Task: find which of 11 crystals of three elements has an effective electron mass of 0.32 mₑ, within 0.02 mₑ. The effective electron mass is calculated for one candidate at a time with PBE+D3(BJ) in GPAW 26.7.0. Prior to these calculations, all structures had been relaxed with PBEsol. The band gap of each candidate is known from earlier calculations and is listed below.

| candidate | structure | band gap (eV) |
|---|---|---|
| ZnGa2Se4 | I-4 | 1.6 |
| AlSbO4 | P3_221 | 2.8 |
| AlGaSe3 | Cm | 0.8 |
| Be3CdTe4 | Cm | 2.0 |
| Ge3Sn3N8 | R-3m | 0.9 |
| AlGa3O6 | Cm | 2.7 |
| MgGeO3 | R-3c | 2.6 |
| Bi2TeO6 | R-3 | 2.8 |
| Si2N2O | Cmc2_1 | 5.2 |
| MgZn3Se4 | I-42m | 1.6 |
| Mg3CdTe4 | Cm | 1.8 |

Guiding rule, from earlier results for crystals of three elements: the band gap and the effective electron mass mostly rise together, so a larger band gap points to a larger effective electron mass. First candidate: AlSbO4. Calculated effective electron mass: 0.67 mₑ. This is too high, so a crystal with a smaller band gap is next: AlGaSe3, with 0.8 eV. It gives 0.17 mₑ. This is too low, so a crystal with a larger band gap is next: ZnGa2Se4, with 1.6 eV. It gives 0.14 mₑ. Against the rule of thumb, the result for ZnGa2Se4 increased the distance to the target. Band gap does not account for everything, so further candidates are calculated. Since the result is below target, MgGeO3 is chosen for its larger band gap of 2.6 eV. It gives 0.32 mₑ. This crystal meets the target, and no further candidates need to be checked.